### A target maximum zone-centre phonon frequency without LO shift among crystals of space group P6_3mc

This search covers 13 crystals of space group P6_3mc. The goal is a maximum zone-centre phonon frequency without LO shift of 635.4 cm⁻¹, within 20.0 cm⁻¹. Each candidate is calculated in turn with PET-OMat-S in UPET. Earlier calculations give the bulk modulus for every candidate. They are listed here.

| candidate | bulk modulus (GPa) |
|---|---|
| HfTaFe4 | 110 |
| AlGaInP3 | 70 |
| LiCdSb | 27 |
| AlGaInSb3 | 43 |
| TaNbCN | 290 |
| HfCrAlC | 142 |
| AlGaInAs3 | 57 |
| AlGaInN3 | 153 |
| Ge3Pb | 44 |
| ZrNiGe | 140 |
| BaSrMg4 | 23 |
| ZnHgSe2 | 47 |
| RuBC | 305 |

Among crystals of space group P6_3mc, a higher bulk modulus usually goes with a higher maximum zone-centre phonon frequency without LO shift. The search uses this to pick the next candidate.

The first candidate is ZnHgSe2. Its maximum zone-centre phonon frequency without LO shift comes out as 212.8 cm⁻¹. The last result is too low. A higher bulk modulus should help, so TaNbCN (290 GPa) is calculated. It gives 710.8 cm⁻¹. The value is too high. The next crystal, AlGaInN3, has a lower bulk modulus of 153 GPa. The result is 744.2 cm⁻¹. The result for AlGaInN3 moved away from the target, against the rule of thumb. So the bulk modulus is not all that counts. The search goes on. The next candidate, HfTaFe4, was chosen for its lower bulk modulus of 110 GPa, because the previous value was too high. It gave 331.7 cm⁻¹. From a straight line through the last two results, the bulk modulus should be about 142 GPa. HfCrAlC, with 142 GPa, is the nearest one left. It gives 623.7 cm⁻¹. This crystal reaches 635.4 cm⁻¹ within the tolerance. The search stops here.